Search of crystals that contain indium for a wanted band gap

Calculations with PBE in VASP were used to find, among 9 crystals that contain indium, one whose band gap is 2.3 eV, within 0.1 eV. One candidate was calculated at a time.

From earlier calculations, the following values of volume per atom are available for the candidates:

| candidate | volume per atom (Å³) |
|---|---|
| Y3Sc2In3N8 (Pm) | 16.430 |
| AlGaIn2Sb4 (P3m1) | 33.243 |
| YInGe2O7 (C2) | 13.886 |
| AlIn3Sb4 (P-43m) | 34.847 |
| InNiCu (P6_3/mmc) | 14.741 |
| LuScAlInO6 (R3) | 12.862 |
| AlInB6Sb4P4 (Cm) | 17.591 |
| InCdSn2 (Heusler) | 26.869 |
| Al2InN3 (Imm2) | 12.198 |

Earlier results for crystals that contain indium show that those with a larger volume per atom mostly have a smaller band gap, and this was used to guide the choice of candidates. The search was started with YInGe2O7, which gave 2.7 eV. To bring the result down, AlInB6Sb4P4 was taken next, as its volume per atom of 17.591 Å³ is larger. It gave 0.0 eV. From a straight line through the last two results, a volume per atom of about 14.435 Å³ would be needed. InNiCu, with 14.741 Å³, is the closest of those left and gave 0.0 eV. Based on the runs so far and the rule that guided them, a volume per atom between 13.886 Å³ and 14.741 Å³ would be required. None of the remaining candidates lies in that interval, so the search has been ended. YInGe2O7 came closest, at 2.7 eV.